Search for the strain along [100] under uniaxial stress that brings the volume per atom of GeSnBi2Te5 (Cm) to 34.73 Å³, within 0.04 Å³, using PET-MAD-S 1.6 calculations in UPET. Only 0, +1.2, +2.4 and +3.6 % can be run, and nothing else is available.

Starting at +1.2 % gives 34.47 Å³. The result is too low, and stretching a crystal usually gives it more volume. Moved to +3.6 % accordingly, which gives 34.96 Å³. The last two runs, joined by a straight line, meet the target at roughly +2.5 %. Using +2.4 %, the nearest available, gives 34.70 Å³. This is close enough to 34.73 Å³, so the search ends here, after three runs.

The table below gives every run, in the order carried out.

| strain (%) | volume per atom (Å³) |
|---|---|
| 1.2 | 34.47 |
| 3.6 | 34.96 |
| 2.4 | 34.70 |